# Finding the pressure that gives Si3GeO8 (Immm) a chosen change in volume per atom

The change in volume per atom of Si3GeO8 (Immm) is to be brought to −2.0 %, within 0.1 %, by a suitable choice of pressure. The calculations use PBEsol in the unnamed plane-wave code. For this question the available settings are 2, 4, 6 and 8 GPa. No other values can be computed.

The search starts at 8 GPa, with a result of −2.7 %. A result below the target from the first run, made at an extreme setting, leaves only one side of the range to explore. The search therefore moves to 4 GPa, where the value is −1.4 %. Following a straight line through the last two runs, the target lies near 5.8 GPa. The next run uses 6 GPa, the nearest setting, and gives −2.1 %. This is within the tolerance of the target, so the search ends after three runs.